The question: at which pressure does the lattice parameter a of Al4Ni5Cu3 (P3m1) reach 3.9334 Å, within 0.0050 Å? We answer it with MACE-MPA-0 calculations in MACE. The setting is limited to a fixed set. It can take 0, 5, 10, 15 and 20 GPa, and nothing in between.

At 15 GPa, the first run gives 3.9503 Å. The value so far is too high. Since pressure usually shortens the lattice parameters, the next setting is 20 GPa. It gives 3.9235 Å. No setting meets the target. 15 GPa and 20 GPa are neighbours, and 3.9334 Å lies between their results. Neither result is within the tolerance. The closest is 20 GPa, with 3.9235 Å. A straight line between the two results reaches 3.9334 Å at about 18.2 GPa.